The goal is a crystal with a band gap of 3.12 eV, within 0.02 eV, from among 10 crystals of space group P6_3/mmc. Each candidate is computed separately using PBEsol in Elk. Prior to the calculations, each structure was relaxed using PBE. For all candidates, the mean atomic mass is known in advance. The values are as follows.

| candidate | mean atomic mass (u) |
|---|---|
| Li3As | 23.9 |
| Li3Sb | 35.6 |
| Li3Bi | 57.4 |
| K3P | 37.1 |
| Na2MgSn | 47.2 |
| Mg3Ir | 66.3 |
| Mn3Ir | 89.3 |
| Na2InSn | 69.9 |
| Si | 28.1 |
| C | 12.0 |

Earlier results for crystals of space group P6_3/mmc show that those with a higher mean atomic mass mostly have a smaller band gap. This guides the choice.

The search starts with Li3Sb, which gives 0.45 eV. The value lies below the target. Next comes C, which has a lower mean atomic mass, namely 12.0 u, and gives 3.12 eV. The search is complete. This crystal is the one that was looked for.